The target is a minimum direct gap of 2.7 eV for Zn2TeSe (P3m1), to within 0.1 eV. The setting varied is thickness of a film with (11-20) faces, and each run uses PBEsol in Quantum ESPRESSO. The data cover the settings 4.1, 6.2, 8.3 and 10.3 Å and no others.

The search begins at 6.2 Å, with a result of 2.1 eV.

This is too low. A single run does not show which way to go, so a second run is made at 10.3 Å. It gives 1.6 eV.

With the previous step in the wrong direction, the run at 4.1 Å follows and returns 2.7 eV.

The search is complete after three runs, since the result lies within the tolerance.